The band gap of Zn3SiO5 (P4/nmm) as a function of biaxial strain in the (001) plane: work so far

At which biaxial strain in the (001) plane does Zn3SiO5 (P4/nmm) reach a band gap of 4.113 eV, within 0.007 eV? We settle this with PBE0@PBE calculations done in GPAW. We did not relax the structures with the same method. They had been relaxed with PBE before these calculations. The calculations can be done at -1, -0.5, 0, +0.5 and +1 % and at no other settings.

A first run at 0 % yields 4.185 eV. The value is above the target. With only one point we cannot yet see the direction, so the next run was at -0.5 %, giving 4.219 eV. A straight line through the last two runs reaches the target at about +1.06 %. The nearest setting available is +1 %, and it gives 4.117 eV. This result is inside the tolerance, so the search is complete.